The task is to find the biaxial strain in the (10-10) plane at which SiBPN4 (R3) has a mean nearest-neighbour distance of 1.513 Å, within 0.001 Å. The runs use r2SCAN in the unnamed code. Only the following settings are available: 0, +1.5, +3 and +4.5 %.

Starting at +1.5 %, the result is 1.503 Å. Known from physics: stretching a crystal usually moves its atoms apart. With the current value too low, the search moves to +3 % and obtains 1.513 Å. Since this lies within the tolerance of the target value, no further runs are needed.